In this exercise, the Young's modulus of 14 crystals that contain lead is calculated one candidate at a time, using GFN1-xTB in tblite 0.8.0, until one comes within 10.00 GPa of 378.89 GPa.

For each candidate the volume per atom is known from earlier work, and the values are shown below.

| candidate | structure | volume per atom (Å³) |
|---|---|---|
| Ge15Pb | P3m1 | 25.2 |
| Si4PbC5 | I-4 | 12.1 |
| Si4PbC5 | R3m | 12.3 |
| Si2Ge4SnPb | I-4 | 26.1 |
| Si4GePbN8 | R3m | 10.0 |
| Si6SnPb | P-42m | 25.2 |
| Si2PbN4 | R3m | 10.8 |
| Ge5Sn4Pb | R3m | 29.3 |
| Si3PbC4 | Amm2 | 12.5 |
| Ge5PbC6 | P3m1 | 13.1 |
| Si5PbN8 | R-3m | 9.8 |
| HfSi4PbN8 | R3m | 10.5 |
| Si2PbN4 | P2_1/m | 13.7 |
| Si4GePbN8 | F-43m | 10.1 |

Among crystals that contain lead, a larger volume per atom has mostly gone with a lower Young's modulus in earlier results. This helps us decide which candidate to try.

1. Our first candidate, Si4GePbN8 (F-43m), gives 324.63 GPa.
2. Too low. A smaller volume per atom should help, so Si5PbN8 is next, with a volume per atom of 9.8 Å³. It gives 377.15 GPa.

That matches the target of 378.89 GPa within the tolerance, and the search is complete after two runs.